This section describes a search among 13 crystals that contain sulfur for a band gap of 0.89 eV, within a tolerance of 0.10 eV. Each candidate was calculated in turn with HSE06@PBE as implemented in GPAW. We did not relax the structures again. They had already been relaxed with PBEsol.

For all candidates, the mean atomic mass is already known. The values are given in the following table.

| candidate | structure | mean atomic mass (u) |
|---|---|---|
| Zn2SeS | Cm | 60.45 |
| Na2H2SO | Pm | 16.01 |
| Na2S | antifluorite | 26.01 |
| Mg3ZnS2O2 | Cmmm | 29.30 |
| Mg2Ag2CS | P4mm | 51.40 |
| LiNbS3 | R3c | 39.21 |
| MgZn2S3 | Pmn2_1 | 41.87 |
| NaSbS3 | R3c | 48.19 |
| K4SnS4 | P-43m | 44.82 |
| Cs4H4Se3SO16 | P1 | 37.88 |
| CaMgS2 | P4/mmm | 32.13 |
| MgCd3Se2S2 | Amm2 | 72.95 |
| Pb4Te2SeS | C2/m | 149.38 |

Earlier results for crystals that contain sulfur show that those with a higher mean atomic mass mostly have a smaller band gap. We use this to guide the choice of candidates.

1. The first candidate is MgZn2S3, whose band gap comes out as 3.63 eV.
2. This is above the target, so we turned to MgCd3Se2S2, whose mean atomic mass of 72.95 u is higher. Its result is 2.05 eV.
3. The value lies above the target. A crystal with a higher mean atomic mass is therefore next: Pb4Te2SeS, whose mean atomic mass is 149.38 u. It gives 0.79 eV.

With this result, the crystal is identified after three runs.